To find where the mean nearest-neighbour distance of Sn2AsI (R-3m) comes to 2.96 Å, within 0.01 Å, we vary the pressure and calculate each setting with LDA in SIESTA. Each candidate setting must come from this list: 0, 1.5, 3 and 6 GPa.

A first calculation at 0 GPa yields 2.99 Å.

So far the result is too high, and physics points the way: pressure usually brings the atoms closer together. The search therefore tries 1.5 GPa and obtains 2.96 Å. This result lies close enough to the target of 2.96 Å, and the search ends after two runs.